Finding the biaxial strain in the (0001) plane at which MoS2 (P6_3/mmc) reaches a set maximum zone-centre phonon frequency without LO shift

For MoS2 (P6_3/mmc), the biaxial strain in the (0001) plane is sought that brings the maximum zone-centre phonon frequency without LO shift to 469.66 cm⁻¹, within 0.80 cm⁻¹, using LDA calculations in VASP 6.6.1. The accessible settings are limited to -2, -1, 0, +1 and +2 %.

Run one, at 0 %: 474.26 cm⁻¹. The value lies above the target. With one point the direction is unknown, so a second run follows at +1 %, giving 469.92 cm⁻¹. The result lies close enough to 469.66 cm⁻¹, within the tolerance, and the search is complete.